Progress report: searching crystals of space group Cmme that contain arsenic for a given lattice parameter b

I have 10 crystals of space group Cmme that contain arsenic to choose from, and I want one with a lattice parameter b of 9.27 Å within 0.10 Å. I compute the lattice parameter b for one candidate at a time, with PBE in VASP 6.6.1.

The following table lists the known mean atomic mass for each candidate.

| candidate | mean atomic mass (u) |
|---|---|
| Zn3AsP | 60.4 |
| Mg3BiAs | 71.4 |
| Cd3AsP | 88.6 |
| Hg3BiAs | 177.1 |
| Cu3AsP | 59.3 |
| Cd3BiAs | 124.2 |
| Cd3SbAs | 106.8 |
| BaNi2AsP | 72.1 |
| Zn3BiAs | 96.0 |
| Mg3AsP | 35.8 |

I used a trend from earlier results for crystals of space group Cmme that contain arsenic. Those with a higher mean atomic mass mostly also have a larger lattice parameter b.

I started with Cd3BiAs. Its lattice parameter b comes out as 10.33 Å.

Above target, so the next candidate is Cd3AsP, with a lower mean atomic mass of 88.6 u. It gives 9.19 Å.

This is the crystal I was looking for, so the search ends after two runs.